The question is at which shear strain between [001] and [110] the mean nearest-neighbour distance of SiPbO3 (cubic perovskite) reaches 2.0018 Å, within 0.0006 Å. I answered it with PBEsol calculations in GPAW 26.7.0. Keep in mind that I can only compute at 0, +2.25, +4.5 and +6.75 %.

First I tried 0 %. That gives 2.0095 Å.
With the first run placed at one end of the range of settings and its result too high, all remaining candidates lie on a single side. Among them, +4.5 % comes next, and it gives 2.0014 Å.
That meets the target within the tolerance, after two runs.
I'd expect exactly 2.0018 Å at around +4.28 %, interpolating between the runs.